We used VASP with PBEsol to work out which biaxial strain in the (001) plane gave WMoSb2P2 (Cm) a volume per atom of 17.307 Å³, allowing 0.050 Å³ either way. Only the settings -2.4, -1.2, 0, +1.2 and +2.4 % are admissible for the calculations.

We opened with a run at -2.4 %. It returned 17.053 Å³. At this point the value was too low. We knew that stretching a crystal usually gives it more volume, so we moved to 0 %, which gave 17.542 Å³. Joining the last two results with a straight line pointed to about -1.2 % for the target. The run at -1.2 %, the nearest available setting, gave 17.295 Å³. That was within the tolerance, so we stopped there.